**Pressure as a means of setting the lattice parameter a of CdS (zinc blende)**

The following runs, performed with PET-MAD-S 1.6+D3(BJ) in UPET, seek the pressure that brings the lattice parameter a of CdS (zinc blende) to 5.85 Å, with a tolerance of 0.01 Å. Calculations are available only at the following settings: 0, 2, 4 and 8 GPa.

Starting at 2 GPa, the value obtained is 5.79 Å. So far the result is too low. It is known that pressure usually shortens the lattice parameters. The search therefore moves to 0 GPa, which yields 5.85 Å. With this result inside the tolerance, the search is complete after two runs.